Of 13 crystals that contain hafnium, one was sought with an elastic constant C11 of 524 GPa, within 20 GPa. The elastic constant C11 was calculated candidate by candidate, using PBEsol in the unnamed code.

For each candidate the volume per atom had been calculated before. The table gives these values.

```
candidate,volume per atom (Å³)
Hf2SiSnO8 (I-4m2),11.9
Hf2Nb2C3 (I4/mmm),13.1
ZrHfMo4N6 (P312),10.4
Ba2HfSe4 (I4/mmm),30.1
HfN (rock salt),11.4
Zr2Hf2C (P4/mmm),18.7
MgHfO3 (R-3),11.4
Li5HfAs2N (P4/mmm),14.6
HfTaC2 (P-3m1),12.2
HfO2 (Pa-3),11.4
Hf2AlC (R-3m),16.3
Hf2SnPbO6 (P4/mmm),13.9
HfZnO3 (R-3),11.4
```

Previous results for crystals that contain hafnium had shown that the elastic constant C11 was mostly lower where the volume per atom was larger. This was used to pick candidates.

First candidate: Zr2Hf2C. Its elastic constant C11 came out as 230 GPa. Too low, so a crystal with a smaller volume per atom was taken next: ZrHfMo4N6 (volume per atom 10.4 Å³). It gave 530 GPa. The value fell within the tolerance, so the search ended with this crystal.